# Searching among films with (100) faces for a chosen ionisation energy

Here 10 films with (100) faces are screened for an ionisation energy of 8.2 eV, within 0.1 eV. The ionisation energy of each candidate is computed separately with PBE in CP2K 2026.2. Earlier calculations give the mean nearest-neighbour distance of every candidate. These values are collected in the table below.

```
candidate,crystal structure,film,mean nearest-neighbour distance (Å)
Zr3Se2O4(100),–,"8 Å, Se at the surface",2.343
HfO2(100),P4_2/nmc,5.3 Å,2.047
ScTaO4(100),Cmmm,13.4 Å,1.919
ZrSe2(100),Pca2_1,10.0 Å,2.600
ScGaO3(100),C2/m,12.7 Å,1.910
SiO2(100),P4_12_12,7.5 Å,1.628
SrBrF(100),P4/nmm,8.3 Å,2.690
TiO2(100),rutile,11.6 Å,1.886
GeO2(100),rutile,11.1 Å,1.883
K5Br2Cl3(100),C2/m,19.9 Å,3.143
```

Earlier results for films with (100) faces point to a relation between mean nearest-neighbour distance and ionisation energy. A larger mean nearest-neighbour distance mostly comes with a lower ionisation energy. The search is guided by this relation.

1. HfO2(100) is calculated first. The result is 4.8 eV.
2. Being below the target, this calls for a candidate with a smaller mean nearest-neighbour distance. SiO2(100), at 1.628 Å, gives 8.2 eV.

With this result, the target of 8.2 eV is met within the tolerance. The crystal sought has thus been found.